At which pressure does the band gap of NaNO3 (R-3c) come to 3.12 eV, within 0.01 eV? Calculations with LDA in CP2K 2026.2 answer this. No values are stored for settings other than 0, 2.5, 5 and 7.5 GPa.

Starting at 2.5 GPa gives a value of 3.04 eV.

This is too low, and one run does not show which way to go, so a second run follows at 7.5 GPa. It gives 3.12 eV. With the target of 3.12 eV met within the tolerance, the search ends.